Using PBEsol in VASP 6.6.1, we calculate the mean nearest-neighbour distance of 11 crystals that contain fluorine one at a time until one reaches 2.3540 Å, within 0.0400 Å. Each candidate's mean atomic mass, known beforehand, appears in the table below.

| candidate | structure | mean atomic mass (u) |
|---|---|---|
| Rb4Br3F | Pm-3m | 75.1 |
| SrZrS2F2 | P4mm | 46.8 |
| Ba2IBrF2 | P2_1/m | 86.6 |
| CsKSiF6 | F-43m | 34.9 |
| Rb2NaBiF6 | P4/mmm | 51.7 |
| NaBF4 | Cmcm | 18.3 |
| NaLiMg2F6 | Amm2 | 19.3 |
| CsCdF3 | cubic perovskite | 60.5 |
| ZnCd3F8 | Cmmm | 46.2 |
| Ca4H7F | P-43m | 15.5 |
| BaZnCl2F2 | R-3m | 51.9 |

For crystals that contain fluorine, earlier results indicate that the mean nearest-neighbour distance is mostly larger where the mean atomic mass is higher. This relation helps in choosing which candidate to try.

For NaLiMg2F6, the first candidate, the calculated mean nearest-neighbour distance is 2.0099 Å. Since the value is too low, we move to a crystal with a higher mean atomic mass, namely CsKSiF6 at 34.9 u. Its result is 2.0093 Å. Contrary to the expected tendency, CsKSiF6 lies further from the target. The mean atomic mass alone does not decide the outcome, and we continue. As the value is too low, the next candidate should have a higher mean atomic mass. For Rb2NaBiF6, with 51.7 u, the calculation gives 2.3578 Å. This crystal is therefore the one being looked for, and the search stops.